Among 9 bismuth vacancies, one with a defect formation energy of 1.85 eV, within 0.04 eV, was searched for by calculating candidates one by one with PBE+D3(BJ) in the unnamed code.

The outward shift of the neighbours of each candidate, known from earlier calculations, is listed in the following table.

| candidate | crystal structure | defect | mean outward shift of neighbours (Å) |
|---|---|---|---|
| ScBiTe2S | R3m | Bi vacancy (site 1 of 2), cell of 29 atoms | -0.496 |
| Bi3SbTe6 | R3m | Bi vacancy (site 1 of 3), cell of 29 atoms | -0.010 |
| BiSbTe3 | Cm | Bi vacancy (site 2 of 3), cell of 39 atoms | -0.086 |
| Bi4Te3Se3 | Pm | Bi vacancy (site 3 of 8), cell of 39 atoms | -0.008 |
| InBi4SbTe9 | P1 | Bi vacancy (site 4 of 4), cell of 29 atoms | -0.033 |
| Bi3Te2Se | P3m1 | Bi vacancy (site 2 of 6), cell of 35 atoms | -0.091 |
| PdBi2 | I4/mmm | Bi vacancy, −1.2% biaxial strain in the (001) plane, cell of 26 atoms | -0.057 |
| Bi4Te3S3 | C2/m | Bi vacancy (site 1 of 2), cell of 29 atoms | 0.019 |
| Bi2Te3 | R-3m | Bi vacancy, cell of 34 atoms | -0.019 |

The choice of the next candidate was based on earlier results for bismuth vacancies, in which a larger outward shift of the neighbours mostly accompanies a higher defect formation energy. We began with the Bi vacancy in InBi4SbTe9, whose defect formation energy comes out as 2.08 eV. With the value above the target, we turned to the Bi vacancy in Bi3Te2Se, whose outward shift of the neighbours is smaller at -0.091 Å, giving 1.90 eV. Being too high, the value calls for a smaller outward shift of the neighbours. For the Bi vacancy in ScBiTe2S, with -0.496 Å, the result is 1.38 eV. With the results in hand and the search rule applied, the wanted crystal is expected to have an outward shift of the neighbours between -0.496 Å and -0.091 Å. Among the candidates not yet tried, none lies in that range, and the search therefore ends here. The closest value was found for the Bi vacancy in Bi3Te2Se, namely 1.90 eV.